**Finding the biaxial strain in the (0001) plane at which MgGaInO4 (R3m) reaches a target strain normal to the plane**

We search for the biaxial strain in the (0001) plane at which the strain normal to the plane of MgGaInO4 (R3m) equals 2.4 % within 0.3 %, using PBEsol in VASP. Runs can only be done at -3, -1.5, +1.5 and +3 %. Nothing in between is available.

We start at -3 % and obtain 2.9 %. So far the result is too high. It is known that a crystal that is stretched in a plane usually gets thinner across it. This points to +1.5 % as the next setting, and it gives -1.4 %.

The target lies between the results at -3 % and +1.5 %, so the next run is at -1.5 %, between them. It gives 1.4 %. Between the neighbouring settings -3 % and -1.5 % the result passes 2.4 %, yet neither lands within the tolerance. -3 % is nearer, at 2.9 %. By straight-line interpolation, the target would be reached at about -2.5 %.